Here the biaxial strain in the (001) plane is varied until the calculated in-plane stress of Cs2Sn2Br3Cl3 (Pmm2) lies within 0.1 GPa of -1.0 GPa. All runs use PBEsol in VASP 6.6.1. No runs can be made between the listed settings, which are -2.4, -1.2, +1.2 and +2.4 %.

The search begins at +1.2 %, where the calculation gives 0.4 GPa.

The value obtained so far is too high. Because more stretching needs more tensile stress, the search moves to -2.4 %, which gives -1.0 GPa. The result is within the tolerance, so the workflow accepts it and stops the search.